The task is to find the biaxial strain in the (11-20) plane at which LiO (P6_3/mmc) has a band gap of 2.18 eV. A deviation of 0.01 eV is allowed. Each run uses PBEsol in the unnamed code. Only a fixed set of settings is available. These are -1, 0, +1 and +2 %.

We start at 0 %. The result is 2.20 eV. We are above the target. With one run, the trend is unknown. The next run is at +2 % and gives 2.09 eV. The target lies between the results at 0 % and +2 %. So the next run is at +1 %, between the two. It gives 2.14 eV. The target, 2.18 eV, falls between the results for 0 % and +1 %. No setting lies between these two. Neither result is close enough. The best available is 0 %, which gives 2.20 eV. Linear interpolation puts the target at about +0.3 %.